Tuning of the ionisation energy of InAs (zinc blende) by thickness of a film with (110) faces

At which thickness of a film with (110) faces does the ionisation energy of InAs (zinc blende) come to 4.81 eV, within 0.01 eV? This is answered by WC calculations carried out in PySCF. Structures relaxed beforehand with r2SCAN were used. Calculations can be carried out only at 4.3, 6.5, 8.6 and 10.8 Å.

A first run is made at 10.8 Å, giving 4.73 eV. With the end of the range already tried and found too low, the remaining settings all lay on one side. Of these, 6.5 Å was chosen next. It gave 4.81 eV. With this, 4.81 eV is matched within the tolerance after two runs, and the search is closed.